Of 15 crystals of space group Fm-3m, one is sought whose band gap comes to 0.9 eV, within 0.2 eV. Each candidate is calculated in turn with mBJ in VASP. Structural relaxation preceded these calculations and used r2SCAN. For each candidate, the mean atomic mass is already available:

```
candidate	mean atomic mass (u)
KLaTi2O6	37
KTi2BiO6	44
Sr2LiReO6	46
K2CuSbCl6	48
Sr2ZrHfO6	54
Ba2VInO6	54
NiWPb2O6	75
Cs3Sb	130
Ba3WO6	69
Ca3WO6	40
Rb2KAsF6	40
K2SiF6	24
Sr6BiAsN2	84
CsIn2MoF6	57
Rb2InAgCl6	61
```

For crystals of space group Fm-3m, earlier results link a higher mean atomic mass to a smaller band gap in most cases. The choice of the next candidate follows this trend.

1. The calculation for Ba3WO6 comes first and yields 3.8 eV.
2. This is too high, so the next candidate has a higher mean atomic mass: NiWPb2O6, at 75 u. It gives 3.0 eV.
3. To lower the result, a crystal with a higher mean atomic mass is taken: Sr6BiAsN2 (84 u). Its result is 1.0 eV.

Its result meets the target of 0.9 eV within the tolerance, and the search among the crystals ends.